The question is at which biaxial strain in the (001) plane the volume per atom of ZrNbN2 (P4/mmm) reaches 10.49 Å³, to within 0.05 Å³. We answer it by calculation with PBEsol in VASP 6.6.1. The calculations are limited to a fixed set of settings, namely -4.5, -3, -1.5 and 0 %, and no values in between are available.

Starting at −1.5 %, we find 10.86 Å³. The value so far is too high. Since stretching a crystal usually gives it more volume, the next setting should lie on the side this indicates, and so we take −4.5 %, which gives 10.34 Å³. The straight line through the two most recent results crosses the target close to −3.6 %. So we run at −3 %, the nearest setting, and get 10.60 Å³. No available setting meets the tolerance. The target of 10.49 Å³ lies between the results for the neighbouring settings −4.5 % and −3 %, yet both miss it by too much. The nearest is −3 %, with 10.60 Å³, and linear interpolation places the target at roughly −3.6 %.